**Setting the density of NaS (P6_3/mmc) through the pressure**

This workflow searches for the pressure that brings the density of NaS (P6_3/mmc) to 2.38 g/cm³ (tolerance 0.02 g/cm³). Each run is a SevenNet-l3i5 calculation in SevenNet. Only the settings 0, 2, 4 and 6 GPa are available for runs in this workflow.

Starting at 0 GPa gives a value of 2.01 g/cm³. Because pressure raises the density and the current value is too low, the workflow selects 2 GPa as the next setting. It returns 2.18 g/cm³. The last two runs, joined by a straight line, point to about 4.4 GPa. Running at the nearest available setting, 4 GPa, gives 2.30 g/cm³. A linear estimate from the last two results puts the target at roughly 5.3 GPa, so the next run is at 6 GPa. It gives 2.39 g/cm³. With this value inside the tolerance, the workflow finishes.